BiSb3Se6 (R3m): density as a function of biaxial strain in the (0001) plane

This entry seeks the biaxial strain in the (0001) plane at which BiSb3Se6 (R3m) has a density of 6.655 g/cm³. A deviation of 0.020 g/cm³ is accepted. The runs use PET-OMat-S+D3(BJ) in UPET 0.3.1. The permitted settings are -4.5, -3, -1.5 and 0 %. Runs at other settings are not possible.

A first calculation at 0 % yields 6.469 g/cm³. The value so far is too low. It is known that stretching a crystal usually lowers its density. The next setting is chosen on the side this points to. That setting is -1.5 %. It gives 6.547 g/cm³. A straight line through the two latest points reaches the target at roughly -3.6 %. The setting -3 % comes closest. The run there gives 6.612 g/cm³. By a linear estimate, the target lies near -4.0 %. The next run uses -4.5 %, which is nearest. It gives 6.703 g/cm³. Between -4.5 % and -3 % there is no further setting. Their results enclose the target of 6.655 g/cm³. Each misses the tolerance. The best available result is 6.612 g/cm³, from -3 %. Interpolating linearly gives about -3.7 % for the target.